Finding the biaxial strain in the (0001) plane that gives W2Mo (CdI2 type) the wanted strain normal to the plane

Problem: at which biaxial strain in the (0001) plane does the strain normal to the plane of W2Mo (CdI2 type) reach 0.717 %, to within 0.100 %? We answer this with PBEsol calculations in the unnamed plane-wave code. Keep in mind that calculations are available only at -1.5, -0.75, +0.75 and +1.5 %, so the answer has to be one of these settings.

A first run at +1.5 % gives -1.188 %.
So far the result is too low. Recall that a crystal that is stretched in a plane usually gets thinner across it. Following that, we try +0.75 % next and obtain -0.613 %.
From the last two runs, a linear estimate gives roughly -0.98 %. The closest available choice is -0.75 %, where we find 0.667 %.
This meets the target of 0.717 % within the tolerance, so no further runs are needed.